Among 12 crystals of four elements, we look for one whose band gap equals 2.65 eV, within 0.10 eV, calculating one candidate after another with LDA in Quantum ESPRESSO 7.5. Before these calculations, we relax all crystal structures with PBEsol. The table below lists the known mean atomic mass for every candidate.

```
candidate,mean atomic mass (u)
Al2GaInO6 (Cm),33.5
Sr2HfPbO6 (P4/mmm),65.7
ZnInPS (R3m),60.8
AlGa2In3As6 (P31m),80.0
KLiTa2O6 (R3),50.4
BaHfFe2O6 (P4/mmm),52.4
Si2GeSnO8 (Imm2),31.3
Y4Sc3InN8 (P2/m),44.8
LaYGa2O6 (P4/mmm),46.3
FeNiPdPt (Pmmm),104.0
Hf2TiWO8 (Cmm2),59.7
HfTiPb2O6 (Amm2),73.7
```

For crystals of four elements, earlier results indicate that the mean atomic mass and the band gap mostly move in opposite directions. The search therefore picks candidates by their mean atomic mass.

We start with FeNiPdPt, which gives 0.00 eV.

This is too low, so the next candidate has a lower mean atomic mass: ZnInPS, at 60.8 u. It gives 0.58 eV.

Too low, so we turn to Si2GeSnO8, whose mean atomic mass of 31.3 u is lower. It gives 2.58 eV.

This meets the target of 2.65 eV, and the search stops after three runs.